At what biaxial strain in the (001) plane does the minimum direct gap of CdSn2O5 (Cmcm) reach 1.017 eV, to within 0.020 eV? This is answered with a series of PBE calculations in VASP 6.6.1. The permitted settings are fixed at -4.5, -3, -1.5 and 0 %, and no other values can be requested.

At -1.5 %, the initial run yields 0.685 eV. The value is below the target. With only one point, the direction is not yet known, so the next run is at -4.5 %, giving 1.018 eV.

At -4.5 % the result, 1.018 eV, lies within tolerance of the target of 1.017 eV, and the search ends after two runs. By interpolation, the setting giving exactly 1.017 eV is about -4.49 %.